Finding the biaxial strain in the (100) plane at which Zn5CdO6 (Cm) reaches a target volume per atom

This section seeks the biaxial strain in the (100) plane that brings the volume per atom of Zn5CdO6 (Cm) to 13.280 Å³, within 0.010 Å³. The calculations are done with PBE in GPAW. Only the settings 0, +0.8, +1.6 and +2.4 % were available for the runs.

A first run is made at +1.6 % and gives 13.181 Å³. It is known that stretching a crystal usually gives it more volume. With the present value too low, the next run therefore uses +2.4 %, which yields 13.274 Å³. With this value inside the tolerance, the search is complete after two runs.